Finding a crystal of the desired formation energy among crystals that contain germanium

In this section, 15 crystals that contain germanium were searched for one with a formation energy of -2.295 eV/atom to within 0.100 eV/atom. The runs were made one after another with PBE in VASP. Values of the volume per atom, known for each candidate from earlier work, are given in the table below.

| candidate | structure | volume per atom (Å³) |
|---|---|---|
| ZrTiGe2O8 | P-42m | 10.6 |
| Sc2Ge2O7 | C2/m | 12.9 |
| VGe3 | Pm-3n | 16.6 |
| DyFe3Ge2 | P6/mmm | 15.2 |
| Ge2Sb | P2 | 22.8 |
| Hf2V2SiGe | P4mm | 16.3 |
| TiTaSiGe | Pmmm | 15.9 |
| NiPdGe2 | Pmm2 | 14.9 |
| LuFeGe | Pnma | 17.1 |
| SiGeC4N8 | P-43m | 22.4 |
| LuCoGe | Pnma | 16.7 |
| HfGeO3 | cubic perovskite | 13.7 |
| CoNiSiGe | Pmm2 | 12.3 |
| Si3Ge | P2_1/m | 21.1 |
| GePb3C2 | I-4m2 | 23.7 |

Among crystals that contain germanium, a larger volume per atom had mostly gone with a higher formation energy in earlier results. The choice of candidates followed this trend. A first calculation, for NiPdGe2, gave a formation energy of -0.268 eV/atom. Too high a value led to ZrTiGe2O8, whose volume per atom of 10.6 Å³ was smaller. The calculation gave -2.241 eV/atom. The crystal examined last was accordingly the one being looked for.